### Pressure as a means of setting the mean nearest-neighbour distance of Ti2TeSe2S (P3m1)

The question taken up next concerns Ti2TeSe2S (P3m1): which pressure gives it a mean nearest-neighbour distance of 2.518 Å, to within 0.002 Å? It is settled by calculations with PBE+D3(BJ) in GPAW. Calculations are available at 0, 2, 4 and 8 GPa and at no other settings.

We begin at 0 GPa, where the calculation yields 2.545 Å. It is known that pressure usually brings the atoms closer together. Given a value that is too high, the search turns to 2 GPa, where the result is 2.531 Å.

A linear estimate from the last two results puts the target near 3.9 GPa. The closest setting that can be used is 4 GPa, where the result is 2.518 Å. With this result inside the tolerance, the search stops here, having taken three runs.